At what biaxial strain in the (001) plane does the density of Bi4Sb2Te9 (C2/m) reach 7.257 g/cm³ within 0.006 g/cm³? Runs with PET-OMat-S+D3(BJ) in UPET settle this. Calculations are available only at 0, +1.5, +3 and +4.5 %, so the answer must be chosen from these settings.

The search begins at 0 % with a value of 7.395 g/cm³. Because stretching a crystal usually lowers its density, a value that is too high calls for a move to +3 %. That setting gives 7.253 g/cm³. The result is within the tolerance, which ends the search after two runs. By interpolation, a value of precisely 7.257 g/cm³ is expected near +2.92 %.